At which biaxial strain in the (001) plane does the volume per atom of Al5GaAs6 (Pmm2) come to 21.84 Å³, within 0.03 Å³? Calculations with GFN1-xTB in tblite 0.8.0 answer this. For this exercise, the available settings are limited to -1.2, 0, +1.2 and +2.4 %.

We start at 0 % and obtain 22.05 Å³.

So far the result is too high, and it is known that stretching a crystal usually gives it more volume. The search therefore continues with -1.2 % and obtains 21.83 Å³.

With this, the result is within the tolerance and we stop after two runs.

Between the runs, an interpolation puts the exact value of 21.84 Å³ at about -1.15 %.